### Which biaxial strain in the (100) plane gives Zn5CdS6 (Cm) the wanted density

The question was at which biaxial strain in the (100) plane the density of Zn5CdS6 (Cm) reached 4.21 g/cm³, within 0.01 g/cm³. We answered it with Stillinger-Weber calculations in LAMMPS. The answer had to come from runs at 0, +0.8, +1.6 and +2.4 %. Those were the only settings allowed.

The search began at +2.4 %, which gave 4.14 g/cm³.

The current value was too low. The next step followed from the fact that stretching a crystal usually lowers its density. We chose +0.8 %. It gave 4.21 g/cm³.

The result was close enough to the target of 4.21 g/cm³. The search ended after two runs.